Finding the biaxial strain in the (0001) plane that gives Ni3S2 (R32) a chosen mean nearest-neighbour distance

We look for the biaxial strain in the (0001) plane at which the mean nearest-neighbour distance of Ni3S2 (R32) reaches 2.2772 Å, within 0.0020 Å, using rev-vdW-DF2 in VASP 6.6.1. Only the settings -3, -1.5, 0, +1.5 and +3 % are available for runs.

The first run, at 0 %, gives 2.2403 Å.

So far the result is too low. Given that stretching a crystal usually moves its atoms apart, +1.5 % is the natural next step, and it gives 2.2720 Å.

The direction was right, so we push on to +3 %, which gives 2.2776 Å.

That is close enough to the target of 2.2772 Å, and the search stops here.

The runs described above are listed below in the order they were made.

| strain (%) | mean nearest-neighbour distance (Å) |
|---|---|
| 0 | 2.2403 |
| 1.5 | 2.2720 |
| 3 | 2.2776 |